This section searches for the biaxial strain in the (11-20) plane that gives NbN (WC type) a volume per atom of 10.50 Å³, within 0.03 Å³, using PBEsol in VASP 6.6.1. Runs are limited to -2, -1, 0, +1 and +2 %, and no other setting can be chosen.

The first run, at 0 %, gives 10.64 Å³. So far the result is too high, and stretching a crystal usually gives it more volume. The search therefore moves to -2 %, on the side that corrects this, and obtains 10.36 Å³.

The linear estimate from the last two runs is about -1.0 %, so the next run is at -1 %, the nearest available setting. It gives 10.49 Å³. With that, the target is reached within the tolerance and the workflow stops.